At which pressure does the density of FeBiS3 (R3m) reach 6.31 g/cm³, within 0.05 g/cm³? We answer this with PBEsol calculations in VASP. The available runs cover 0, 2, 4 and 8 GPa and no other settings.

A first run at 0 GPa yields 6.06 g/cm³. The value so far is too low. Since pressure raises the density, the next run moves to 4 GPa. It gives 6.71 g/cm³. A linear estimate from the last two runs puts the target near 1.5 GPa. We run at 2 GPa, the closest available setting, and obtain 6.30 g/cm³. This is within the tolerance, so the search stops here.

The runs from this report are summarised below in the order they were made.

\begin{tabular}{lr}
\hline
pressure (GPa) & density (g/cm³) \\
\hline
0 & 6.06 \\
4 & 6.71 \\
2 & 6.30 \\
\hline
\end{tabular}